Among 11 crystals that contain barium, we look for a mean nearest-neighbour distance of 2.89 Å within 0.05 Å, computing each candidate with r2SCAN in VASP 6.6.1.

The mean atomic mass is already known for every candidate. The table lists it:

```
candidate   structure  mean atomic mass (u)
BaSr           P4/mmm                112.48
Ba2MgMoO6       Fm-3m                 49.09
Ba3Ge4           Cmmm                100.36
BaPb5          P6/mmm                195.55
BaLi2O2      I4_1/amd                 36.64
BaAg2SnS4        C2/m                 75.00
BaCaSn2O6      P4/mmm                 51.08
BaZnSO           Cmcm                 62.69
Ba3SrSn2O8       Amm2                 61.79
BaPbS2         P2_1/c                102.16
Ba2MgWS6        Fm-3m                 67.52
```

Among crystals that contain barium, a higher mean atomic mass mostly goes with a larger mean nearest-neighbour distance, according to earlier results. We use this to pick the next candidate.

1. We begin with Ba2MgMoO6 and find 2.14 Å.
2. Since the result is too low, we go to a higher mean atomic mass: Ba3Ge4, at 100.36 u, gives 2.92 Å.

The result lies within the tolerance. We take this crystal as the answer and end the search.